Using biaxial strain in the (001) plane to adjust the mean nearest-neighbour distance of In2SbAs (P-4m2)

The question is this. At which biaxial strain in the (001) plane does the mean nearest-neighbour distance of In2SbAs (P-4m2) reach 2.7245 Å, within 0.0010 Å? We answer it with calculations using PET-OMAD-S in UPET 0.3.1. Runs can only be made at 0, +1, +2 and +3 %.

Our first run is at +2 %. It yields 2.7172 Å. Here the result is too low. Since stretching a crystal usually moves its atoms apart, we can tell where to look rather than guess. The next run uses +3 %, and it yields 2.7244 Å. We are now within the tolerance, and the search is complete.